### Strain along [010] under uniaxial stress as a control parameter for the density of AlWO4 (Cmmm)

The question is at which strain along [010] under uniaxial stress the density of AlWO4 (Cmmm) reaches 7.744 g/cm³, within 0.007 g/cm³. We answer it with r2SCAN calculations in the unnamed plane-wave code. The runs can only be carried out at the following settings: -1.5, -0.75, 0, +0.75 and +1.5 %.

We begin with 0 %, which yields 7.682 g/cm³. Known from physics: stretching a crystal usually lowers its density. With the current value too low, the search moves to −1.5 % and obtains 7.746 g/cm³. Since this value is within the tolerance, we stop here, after two runs.